# A worked example: pressure and the minimum direct gap of Ga3As2P (P3m1)

The task is to find the pressure at which Ga3As2P (P3m1) has a minimum direct gap of 1.327 eV. A result within 0.010 eV counts. We use HSE06@PBE in GPAW. A note on structures. These were relaxed with PBE before the calculations here. Our choice is limited to 0, 2, 4 and 6 GPa. Any other setting is outside what we can compute.

Run one, at 0 GPa, gives 1.244 eV. We started at the extreme setting. The value was too low. So we can only move in one direction, and 4 GPa comes next. It gives 1.388 eV. Fit a straight line to the last two points. The target falls at roughly 2.3 GPa. So we run at 2 GPa, the nearest setting. We get 1.321 eV. This is close enough to the target of 1.327 eV. We stop here.

For reference, the next table repeats each run from the text above, in the sequence in which the runs were carried out.

```
pressure (GPa)  minimum direct gap (eV)
0                                 1.244
4                                 1.388
2                                 1.321
```